Here the goal is a formation energy of -2.808 eV/atom, to within 0.040 eV/atom, and the candidates are 11 crystals of space group P-1. Using MACE-MPA-0 in MACE, we calculate them one at a time.

We can start from earlier results, which give the following values of mean nearest-neighbour distance for the candidates.

```
candidate	mean nearest-neighbour distance (Å)
LaB2BrO4	1.6799
SrCdAs2O7	1.8423
YSc8InN10	2.2330
Na4TeO5	2.1169
Rb4GeO4	2.2421
Y2Sc4As3Te3	2.8035
HfSiGeSnO8	1.8745
Rb4SnO4	2.3880
Rb4SiO4	2.1599
Li4SiO4	1.8080
KLi3PbO4	2.0724
```

The choice is guided by a pattern seen earlier in crystals of space group P-1. Those whose mean nearest-neighbour distance is larger mostly have a higher formation energy. First up is SrCdAs2O7, and its formation energy is -1.834 eV/atom. That is too high, so the next pick has a smaller mean nearest-neighbour distance: LaB2BrO4, at 1.6799 Å. It gives -2.826 eV/atom. That matches the target of -2.808 eV/atom, so this crystal is the one the search was after.